In-plane stress of AlAgS2 (I-42d) as a function of biaxial strain in the (100) plane

This search uses PET-OMat-S+D3(BJ) in UPET 0.3.1 to find out at which biaxial strain in the (100) plane the in-plane stress of AlAgS2 (I-42d) comes to 0.60 GPa, within 0.10 GPa. For this, the options are -2, -1, +1 and +2 %, with nothing outside that list.

First up is +2 %, giving 1.15 GPa. So far the result is too high, and more stretching needs more tensile stress. That points to +1 %, and the run there gives 0.58 GPa.

Close enough to 0.60 GPa, so no further runs are needed. For exactly 0.60 GPa, interpolating between the runs gives a setting of about +1.04 %.